**Finding the pressure that gives MgZnO2 (Cm) a wanted mean nearest-neighbour distance**

We determine the pressure for which the mean nearest-neighbour distance of MgZnO2 (Cm) equals 1.938 Å within 0.001 Å, and we do so by running r2SCAN calculations in VASP 6.6.1. Only the settings 0, 2, 4 and 6 GPa are open to us for calculations.

We start at 2 GPa and obtain 1.955 Å. So far the result is too high. We know that pressure usually brings the atoms closer together. This points to 6 GPa, which yields 1.938 Å. Since the value is within the tolerance, the search ends.